At which pressure does the density of Sr2Hf2TeO5 (I422) reach 7.495 g/cm³, within 0.020 g/cm³? PBEsol calculations in VASP 6.6.1 are used to find out. No settings other than 0, 2, 4 and 6 GPa can be run.

At 2 GPa, the first calculation yields 7.616 g/cm³. The search moves to 0 GPa, because the value is too high and pressure raises the density. The result there is 7.482 g/cm³. The tolerance is met, and the search concludes. Interpolation between the runs puts the exact value of 7.495 g/cm³ at about 0.19 GPa.